The question was which of 12 sheets that contain tin has a band gap of 1.1 eV, within 0.1 eV. The band gap had to be calculated with optB88-vdW in SIESTA 5.4.2 for one candidate at a time.

The table below lists the mean nearest-neighbour distance of each candidate, as known from earlier calculations.

| candidate | form | mean nearest-neighbour distance (Å) |
|---|---|---|
| ZrSnSe2S2 | single layer | 2.612 |
| Zr2HfSnO8 | single layer | 2.119 |
| TiSnSe4 | 4 layers | 2.634 |
| SnSe2 | single layer | 2.777 |
| ZrSnN2Cl2 | single layer | 2.349 |
| HfSn2Se6 | single layer | 2.738 |
| ZrSnO4 | single layer | 2.130 |
| SnSeS | single layer | 2.687 |
| SnO2 | 2 layers | 2.143 |
| Pt2SnS6 | single layer | 2.452 |
| SnS2 | single layer | 2.634 |
| SnO | single layer | 2.189 |

For sheets that contain tin, earlier results indicate that the band gap is mostly smaller where the mean nearest-neighbour distance is larger. The choice of candidates followed this.

I began with SnO2, whose band gap came out as 1.9 eV. To bring the value down, the next crystal needed a larger mean nearest-neighbour distance. I took ZrSnN2Cl2, with 2.349 Å, and the result was 1.2 eV. This crystal is therefore the one sought, found after two runs.